The aim here is to find the pressure for which TaVO5 (I4mm) has a density of 4.925 g/cm³, to within 0.030 g/cm³. Calculations were carried out with Quantum ESPRESSO 7.5 at the PBEsol level. Runs are available at 0, 4, 8 and 16 GPa and at no other settings.

The initial setting of 0 GPa results in 4.400 g/cm³. The current value is too low. As pressure raises the density, the appropriate next setting is 4 GPa, and this yields 4.519 g/cm³. A straight line through the last two runs reaches the target at about 17.6 GPa. The nearest available setting is 16 GPa, which gives 4.925 g/cm³. This lies within the tolerance, and the search ends here.